At which biaxial strain in the (0001) plane does the band gap of SiC2 (P-3m1) come to 1.319 eV, to within 0.020 eV? Calculations with PBEsol0 in PySCF 2.15.1 are used to answer this. The calculations start from structures that had already been relaxed at the PBEsol level. Calculations are available only at the following settings: -1, -0.5, 0, +0.5 and +1 %.

At 0 %, the initial calculation yields 1.536 eV. The result lies above the target. To establish the direction of the trend, a second run is performed at -1 %, with the result 1.307 eV. The deviation from the target is within the tolerance, and the search stops here. By interpolation between the results, the setting for exactly 1.319 eV is estimated at about -0.948 %.